The task is to find the share of Ga replaced by Al at which BeGa2O4 (P2_1/m) has a Poisson's ratio of 0.3293. A deviation of 0.0010 is allowed. Each run uses PBE in the unnamed code. The calculations can be done only at 25, 50, 75 and 100 %.

At 100 %, the first run gives 0.3157. The first run used the setting at one end of the range, and its result was too low. Only settings on one side of it are left. The next run uses 75 %. It gives 0.3233.

A straight line through the last two runs reaches the target at about 55 %. The nearest available setting is 50 %. It gives 0.3299. This value is close enough to the target. No further runs are needed.